Selecting from crystals that contain fluorine by Debye temperature

The Debye temperature is to be 308 K, within 7 K, for one of 10 crystals that contain fluorine. Candidates are calculated singly with SevenNet-l3i5, using SevenNet 0.13.0. We begin with the volume per atom of each candidate, known from earlier calculations.

| candidate | structure | volume per atom (Å³) |
|---|---|---|
| NbSeF2 | P4/mmm | 21.50 |
| CaHfO2F2 | R3m | 12.49 |
| Sr2NF | Fd-3m | 19.34 |
| Ba3SrCl4F4 | I4mm | 23.40 |
| CdPbF4 | P4/mmm | 15.83 |
| Nb4TlO5F | P4/mmm | 14.01 |
| Ba2CuO2F | R-3m | 22.67 |
| RbKZn2F6 | P4/mmm | 14.36 |
| CaCdF4 | C2/m | 13.92 |
| BaAlGaO3F2 | P-62c | 13.64 |

Earlier results for crystals that contain fluorine show that those with a larger volume per atom mostly have a lower Debye temperature. This guides the choice.

Candidate 1 is Nb4TlO5F, with a Debye temperature of 396 K. Since the value exceeds the target, we choose a larger volume per atom: CdPbF4 (15.83 Å³), which gives 232 K. Linearly, the target corresponds to a volume per atom of about 14.99 Å³. Among the remaining crystals, RbKZn2F6, with 14.36 Å³, is nearest. It gives 388 K. Result: no crystal found. On the evidence so far and the rule behind the search, the volume per atom of the crystal sought is expected to lie between 14.36 Å³ and 15.83 Å³. The remaining candidates all fall outside this range. For reference, the closest value was 232 K, obtained for CdPbF4.